# Screening crystals that contain titanium for a target formation energy

The search looked for a formation energy of -2.4534 eV/atom, within 0.1000 eV/atom, among 11 crystals that contain titanium. Each candidate was calculated in turn in the unnamed code at the r2SCAN level.

Values of volume per atom from earlier calculations were available for all candidates and are given below.

```
candidate,structure,volume per atom (Å³)
Ti2Sn3O10,Cmm2,11.42
Ti7VC4,R3m,13.04
Ti4NiPt3Si8,Pm,15.15
HfTi3O8,I4/mmm,9.60
Ti2NbAlC2,P3m1,12.95
BaSrHfTiO6,F-43m,13.26
Ti4Ni5SiGe2,C2,13.42
TiRuGe,P-62m,14.93
TiMo3N4,C2/m,9.86
TiVMoC2,R3m,11.12
TiTaCu2,P-6m2,14.79
```

The search was guided by a trend seen earlier for crystals that contain titanium: where the volume per atom was larger, the formation energy was mostly higher as well.

The calculation for TiRuGe, the starting candidate, gave -0.6784 eV/atom.

To bring the value down, Ti2Sn3O10 was calculated next, its volume per atom being 11.42 Å³ and thus smaller. The result was -2.4227 eV/atom.

This was the crystal sought, and the search ended after two runs.